We searched for the thickness of a film with (100) faces at which TaReSi4 (C2/m) had a work function of 4.51 eV, allowing a deviation of 0.03 eV. All runs used PBE in VASP 6.6.1. We could only run calculations at 4, 7.9, 11.9 and 15.8 Å, so we limited the search to these settings.

We started at 7.9 Å and got 4.91 eV. We were above the target and did not yet know the direction, so we tested 11.9 Å. The result was 5.05 eV. The value moved in the wrong direction, so the next run was on the other side, at 4 Å. It gave 4.52 eV. That was close enough, and the search ended here.